This example searches 8 crystals of space group P4_12_12 for a band gap of 1.4 eV, within 0.1 eV. Using GPAW 26.7.0 with PBEsol, we calculate the candidates one by one.

Each candidate's formation energy has been calculated before, and the values are summarised below.

```
candidate,formation energy (eV/atom)
NaFeO2,-1.47
ZnP4,-0.11
GeS2,-0.29
CdP4,-0.08
GeF2,-2.07
HgP4,0.04
TiO2,-2.99
ZnP2,-0.25
```

The choice is guided by earlier results for crystals of space group P4_12_12. In these, a higher formation energy mostly comes with a smaller band gap.

1. We begin with TiO2. Its band gap comes out as 3.3 eV.
2. This is too high, so a crystal with a higher formation energy comes next: NaFeO2, with -1.47 eV/atom. It gives 1.4 eV.

This matches the target within the tolerance, so this crystal is the one we were looking for.